# Adjusting pressure to reach a target volume per atom in RbLuAsI (R3m)

The question is at which pressure the volume per atom of RbLuAsI (R3m) reaches 32.90 Å³, within 0.20 Å³. We answer it with PBEsol calculations in VASP. Keep in mind that the calculations are available at 0, 1, 2 and 4 GPa and at no other settings.

At 1 GPa, the result is 31.87 Å³.

At this point the result is too low. It is known that pressure lowers the volume per atom. Following that, the next run uses 0 GPa, and the value there is 32.90 Å³. This falls inside the tolerance, so no further runs are needed. In total the search took two runs.